Here the thickness of a film with (100) faces is varied until the mean nearest-neighbour distance of SnO2 (P4_2/mnm) comes to 2.037 Å, allowing 0.001 Å either way. Each run is a MACE-MPA-0+D3(BJ) calculation in MACE. Runs can be set up at 4.8, 7.2, 9.5 and 11.9 Å, but not at any setting other than these.

A first run at 9.5 Å comes out at 2.052 Å. Too high so far. To see which way the value moves, a second run at 11.9 Å is needed, and it gives 2.056 Å. The direction was wrong. Going the other way, to 7.2 Å, the result is 2.046 Å. The change was in the right direction, only too small. Continuing to 4.8 Å gives 2.037 Å. That is within the tolerance, so 4.8 Å is the answer, with a value of 2.037 Å. The search took four runs.

The full list of runs, in the order they were carried out, is below.

```
thickness (Å)  mean nearest-neighbour distance (Å)
9.5                                          2.052
11.9                                         2.056
7.2                                          2.046
4.8                                          2.037
```